Question: at which strain along [110] under uniaxial stress does the density of GaAs (zinc blende) reach 5.016 g/cm³, within 0.006 g/cm³? I answer it with PBE calculations in VASP 6.6.1. Runs are possible at 0, +1.5, +3 and +4.5 % only, so I have to work with those points.

At 0 % the first run gives 5.061 g/cm³.

Stretching a crystal usually lowers its density. With the current value too high, that points me to +3 %, and the run there gives 4.975 g/cm³.

A straight line through the last two runs reaches the target at about +1.6 %. The nearest available setting is +1.5 %, which gives 5.018 g/cm³.

This is close enough to 5.016 g/cm³, and the search ends.